The question is which of 11 films with (100) faces has an ionisation energy of 5.02 eV, within 0.09 eV. The ionisation energy is calculated one candidate at a time with PBE+D3 in SIESTA 5.4.2. The atomic positions and cell shapes were taken from a prior PBEsol relaxation. The table below gives the band gap of each candidate, taken from earlier calculations.

```
candidate         crystal structure             film  band gap (eV)
Zn5Te4Se(100)                  Imm2            4.2 Å           2.86
Al2O3(100)                     C2/m           11.5 Å           4.42
Al3Ga2As3P2(100)               Imm2            7.9 Å           1.09
Al2In3As5(100)                 Imm2            6.3 Å           0.51
In5Sb2P3(100)                 I-4m2            4.3 Å           1.12
SiGeSn(100)                    Imm2  8.3 Å, H-capped           0.83
MgCd4Se4S(100)                 Imm2            6.4 Å           1.73
SnSiO4(100)                 P-42_1m            8.9 Å           1.84
AlGa2P3(100)                  I-4m2            7.7 Å           1.26
Al2Ga2InP5(100)                Imm2            7.8 Å           1.11
Cd2HgF6(100)                   Immm            7.7 Å           2.38
```

Within films with (100) faces, the band gaps and ionisation energies from earlier results mostly rise together. A larger band gap thus points to a higher ionisation energy. This guides which candidate is tried next.

The search begins with Zn5Te4Se(100), which gives an ionisation energy of 5.36 eV. The target is lower than this result. A candidate with a smaller band gap is therefore chosen. Cd2HgF6(100), at 2.38 eV, gives 6.96 eV. Cd2HgF6(100) does not follow the rule of thumb. Its result lies further from the target, so other factors besides band gap matter. To bring the result down, Al2In3As5(100) is calculated next, with a smaller band gap of 0.51 eV. It gives 5.07 eV. This matches the target of 5.02 eV within the tolerance. It is the crystal that was sought.